Here the aim is to adjust the biaxial strain in the (0001) plane until the volume per atom of ZnSnO3 (R-3) comes within 0.020 Å³ of 11.692 Å³. Each run is a calculation with PBEsol in VASP. It should be kept in mind that runs are possible at 0, +1, +2 and +3 % and at no other settings.

To begin with, we try 0 %, and the result is 11.452 Å³. The value so far is too low. We know that stretching a crystal usually gives it more volume, so the next setting to try is +2 %. It gives 11.699 Å³. This lies within the tolerance, and we stop the search at this point. An interpolation between the runs suggests that the value of exactly 11.692 Å³ corresponds to roughly +1.94 %.